## Finding the biaxial strain in the (010) plane at which ZnSiO3 (C2/m) reaches a set minimum direct gap

At which biaxial strain in the (010) plane does the minimum direct gap of ZnSiO3 (C2/m) reach 2.837 eV, within 0.020 eV? I answer this with vdW-DF2 calculations in SIESTA. In this workflow I am limited to the settings -2.4, -1.6, -0.8 and 0 %.

At 0 %, the first calculation yields 2.605 eV.

Run one was made at the extreme setting and fell short of the target. With the remaining settings all on one side, -1.6 % came next. Its result was 2.825 eV. That is within the tolerance, so the search stops here.